**Selection among crystals of space group Aem2 by mean nearest-neighbour distance**

Candidates: 8 crystals of space group Aem2. The mean nearest-neighbour distance of each is calculated in turn with HSE06 in VASP 6.6.1 until one reaches 2.2637 Å within 0.0100 Å. Known mean atomic mass for all candidates:

| candidate | mean atomic mass (u) |
|---|---|
| CdCu2SiTe4 | 97 |
| CdCu2GeS4 | 55 |
| MgAg2SnTe4 | 109 |
| MgGa2SiAs4 | 61 |
| ZnBeGeSnP4 | 49 |
| MgIn2SnAs4 | 84 |
| Cu2HgSnTe4 | 120 |
| ZnCu2GeS4 | 49 |

Guide for crystals of space group Aem2: a higher mean atomic mass mostly means a larger mean nearest-neighbour distance, according to earlier results.

1. Candidate 1: CdCu2SiTe4. Result: 2.5859 Å.
2. The result is above the target, so the next candidate has a lower mean atomic mass: ZnCu2GeS4, at 49 u. It gives 2.2608 Å.

This crystal satisfies the requirement, so no further candidates are checked. Total: two runs.